Which of 9 crystals of space group I-42m that contain tellurium has a shear modulus of 23.85 GPa, within 0.70 GPa? We calculate the shear modulus with MACE-MPA-0 in MACE, one candidate at a time.

The table below lists the mean nearest-neighbour distance for every candidate, taken from earlier calculations.

| candidate | mean nearest-neighbour distance (Å) |
|---|---|
| Ca2GaAgTe4 | 2.8178 |
| GaAgHg2Te4 | 2.7571 |
| Cu3BiTe4 | 2.6361 |
| Al2CuAgTe4 | 2.6446 |
| Al4GeSb2Te | 2.5690 |
| Ca2AlAgTe4 | 2.8017 |
| AlNi2AgTe4 | 2.5592 |
| Ga4GeSb2Te | 2.5604 |
| Mg4TeSe2S | 2.5594 |

The choice of the next candidate follows a trend seen in earlier results for crystals of space group I-42m that contain tellurium: a larger mean nearest-neighbour distance mostly comes with a lower shear modulus.

The first candidate is GaAgHg2Te4, and its shear modulus comes out as 13.13 GPa.

Since the result falls short of the target, the next candidate has a smaller mean nearest-neighbour distance. We take Al4GeSb2Te (2.5690 Å) and find 23.86 GPa.

This is the crystal the search looks for, and the search ends after two runs.